We wish to determine the strain along [100] under uniaxial stress that brings the transverse strain of ScNbO4 (Cmmm) to 0.25 %, to within 0.03 %. The calculations are made in SevenNet with SevenNet-l3i5. The available settings are limited to -1.6, -0.8, +0.8 and +1.6 %, and the answer must be sought among these.

The first run, at -0.8 %, gives 0.13 %.

The value so far is too low. We know that a crystal that is stretched in one direction usually shrinks across it, so the next setting to try is -1.6 %. It gives 0.26 %. This lies within the tolerance, and we stop the search at this point.